## Finding the share of O replaced by Cl that gives Al2Ga2SnO8 (C2/m) the lattice parameter a we want

We run the unnamed code with r2SCAN on Al2Ga2SnO8 (C2/m) and change the share of O replaced by Cl until the lattice parameter a lands on 12.0274 Å, within 0.0070 Å. The settings we can actually compute are 0, 2.5, 4.17 and 6.25 %, and that is the full list.

Our first try is at 0 %, and it comes out at 11.9614 Å.

Starting at an end of the range, we get a value that is too low. That leaves one direction to search in. 4.17 % comes next and gives 12.0628 Å.

A straight line through the last two runs hits the target at about 2.7 %. The nearest setting we can use is 2.5 %, and it gives 12.0249 Å.

That is within the tolerance, so we stop here after three runs.

Here are all the runs we just went through, in the order we made them.

| share replaced (%) | a (Å) |
|---|---|
| 0 | 11.9614 |
| 4.17 | 12.0628 |
| 2.5 | 12.0249 |